We want the biaxial strain in the (0001) plane at which Mg3Al2O6 (R3m) has a minimum direct gap of 4.306 eV, give or take 0.010 eV. The runs below use r2SCAN+D4 in VASP. Before these calculations, the structures had been relaxed with a different method, PBEsol. The choice is limited to -1.6, -0.8, 0, +0.8 and +1.6 %, so any answer has to be one of those.

I started at -0.8 %, which gives 4.518 eV. Too high, but a single run doesn't show the trend. A second run at -1.6 % gives 4.566 eV.

The change went the wrong way, so the next setting is 0 %, on the other side, giving 4.461 eV. Drawing a straight line through the last two points puts the target near +2.36 %. The closest setting I can use is +1.6 %, and it gives 4.304 eV. That meets the target within the tolerance, and the search ends here.